Target mean nearest-neighbour distance of Sn2SeS3 (P3m1) reached through the shear strain between [11-20] and [1-100]

The shear strain between [11-20] and [1-100] at which the mean nearest-neighbour distance of Sn2SeS3 (P3m1) reaches 2.589 Å, within 0.001 Å, is sought by calculations with MACE-MPA-0+D3(BJ) in MACE. Calculations are available for 0, +0.75, +1.5 and +2.25 % only.

The search is started at 0 %, which gives 2.602 Å. Since the value at the extreme setting was already too high, the search is limited to the settings on one side. +0.75 % is tried next and gives 2.597 Å. A linear estimate from the last two runs places the target at about +1.95 %, so the nearest available setting, +2.25 %, is used. It gives 2.587 Å. The target is enclosed by the runs at +0.75 % and +2.25 %. The setting +1.5 %, between them, is therefore tried, giving 2.592 Å. The target of 2.589 Å falls between the results for +1.5 % and +2.25 %, which are adjacent settings, yet neither result is within the tolerance. +2.25 % comes closest, at 2.587 Å. A straight line between the two results gives about +1.95 %.